The task is to find the pressure at which CO2 (P6_222) has a lattice parameter c of 4.631 Å, allowing a deviation of 0.002 Å. To do so, we perform calculations with PBEsol in the unnamed plane-wave code. The calculations can be carried out only at the following settings: 0, 3, 6, 9 and 12 GPa.

At 9 GPa, the calculated value is 4.603 Å. The current value is too low. From physics we expect the following: pressure usually shortens the lattice parameters. Following this, we continue with 6 GPa and obtain 4.611 Å. A straight line through the last two results reaches the target at about -1.5 GPa. The nearest available setting is 0 GPa, which gives 4.631 Å. This completes the search: 0 GPa gives 4.631 Å, which meets the target. It took three runs in all.

For reference, every run from the preceding steps is collected in the following table, in the order of execution.

```
pressure (GPa)  c (Å)
9               4.603
6               4.611
0               4.631
```